Identifying a crystal of suitable Young's modulus among crystals that contain aluminium

To find a Young's modulus of 97.37 GPa within 4.00 GPa among 11 crystals that contain aluminium, the candidates are calculated one by one with SevenNet-l3i5 in SevenNet. The formation energy of the candidates, as obtained in earlier calculations, is summarised in the following table.

| candidate | structure | formation energy (eV/atom) |
|---|---|---|
| Al5CuIr | Cm | -0.425 |
| Al4P3N | P-43m | -0.674 |
| MgSc3ZnAlO8 | R3m | -2.985 |
| AlGaCu2O4 | P2/m | -1.700 |
| Sc5Al2As7 | C2/m | -1.001 |
| ScAlGa2In2N6 | Cm | -0.614 |
| Ca2NbAlO6 | Fm-3m | -2.901 |
| AlNO4 | P3_221 | -1.002 |
| GdAlGa2O6 | Cm | -2.454 |
| AlIn3O6 | R3 | -1.884 |
| Al4SbAs2P | R3m | -0.417 |

For crystals that contain aluminium, earlier results indicate that the formation energy and the Young's modulus mostly move in opposite directions: a higher formation energy tends to accompany a smaller value of Young's modulus. The choice of candidates follows this. First, MgSc3ZnAlO8 is calculated, giving a Young's modulus of 185.31 GPa. This result is too high, so the next candidate has a higher formation energy: Sc5Al2As7, with -1.001 eV/atom. It gives 88.34 GPa. A straight line through the last two results places the target at a formation energy of about -1.186 eV/atom. Of the remaining candidates, AlNO4 comes closest with -1.002 eV/atom, and it gives 94.87 GPa. The crystal therefore meets the requirement, and no further candidate is examined.